Dependence of the volume per atom of AlAs (wurtzite) on biaxial strain in the (0001) plane

The biaxial strain in the (0001) plane required for AlAs (wurtzite) to have a volume per atom of 23.6 Å³, within a tolerance of 0.1 Å³, is found through a series of PBE calculations in Quantum ESPRESSO 7.5. Calculations are available only at the settings 0, +1, +2 and +3 %.

A first calculation at +1 % yields 23.9 Å³. It is known that stretching a crystal usually gives it more volume. As the result so far is too high, the search moves to 0 %, where the value is 23.6 Å³. The result therefore matches the target of 23.6 Å³ within the tolerance, and no further runs are needed.